**Finding the strain along [0001] under uniaxial stress for a target band gap in Ga3AlN4 (P3m1)**

This search concerns Ga3AlN4 (P3m1) and its band gap. The target is 1.915 eV, with a tolerance of 0.010 eV. The setting to vary is the strain along [0001] under uniaxial stress, and the runs use PBEsol in CP2K 2026.2. Before these calculations, the structures were relaxed with another method. That method was PBE. The available settings are limited to -1, 0, +1 and +2 %.

The first setting tried is 0 %. The calculation gives 2.008 eV.

The value so far is too high. The direction of change is not yet known. A run at +1 % is made to find it. It gives 1.921 eV.

The result falls inside the tolerance. The search is complete.